Here the share of Te replaced by Se is varied until the lattice parameter b of Cd5Te4S (R3m) lies within 0.01 Å of 4.55 Å. Every run uses r2SCAN and the program VASP. We are restricted to the settings 0, 25, 62.5, 75 and 100 %, since runs are possible at these and at no others.

The first run, at 25 %, gives 4.49 Å. We are below the target, but with only one point we cannot say which way to move. A run at 62.5 % gives 4.40 Å.

A straight line through the last two runs reaches the target at about 0 %. The nearest available setting is 0 %, which gives 4.55 Å. This lies within the tolerance, so we are finished after three runs.